Runs with PBEsol in VASP are used to find the biaxial strain in the (110) plane at which Al4CuRu (P4/mmm) has an in-plane stress of −3.388 GPa, to within 0.300 GPa. Calculations are available only at the following settings: -1.5, -0.75, +0.75 and +1.5 %.

The first setting tried is −0.75 %, and the value there is −1.560 GPa.

It is known that more stretching needs more tensile stress. With the current value too high, the next run therefore uses −1.5 % and returns −3.237 GPa. This is within the tolerance, and the search ends after two runs.